The Debye temperature of crystals of space group Cm that contain phosphorus and a search for a target value

Among 13 crystals of space group Cm that contain phosphorus, I look for one with a Debye temperature of 255.7 K, allowing 6.0 K either way. Each candidate is calculated separately with MACE-MPA-0 in MACE 0.3.16.

The following list shows the mean atomic mass of all candidates, which is available before the search begins.

| candidate | mean atomic mass (u) |
|---|---|
| Al2Ga4Sb3P3 | 65.92 |
| Al4As2PN | 37.84 |
| Ga2In4SbAs2P3 | 80.27 |
| Al5SbAs5P | 55.19 |
| Al2Ga3AsP4 | 46.20 |
| Al2GaIn2P5 | 50.82 |
| In3AsP2 | 80.22 |
| Al2Ga6As7P | 64.23 |
| AlGa5AsP5 | 50.45 |
| Al4In2As5P | 61.93 |
| AlGa7As7P | 66.90 |
| Al8As7P | 48.21 |
| Zr2Hf4P5C | 88.61 |

I choose the next candidate using a trend from earlier results: in crystals of space group Cm that contain phosphorus, a higher mean atomic mass mostly comes with a lower Debye temperature. For Al8As7P, the first crystal I calculate, the result is 378.0 K. Too high, so the next candidate should have a higher mean atomic mass. I pick Ga2In4SbAs2P3, with 80.27 u, which gives 252.0 K. With this crystal I have found the one with 255.7 K, after two runs in all.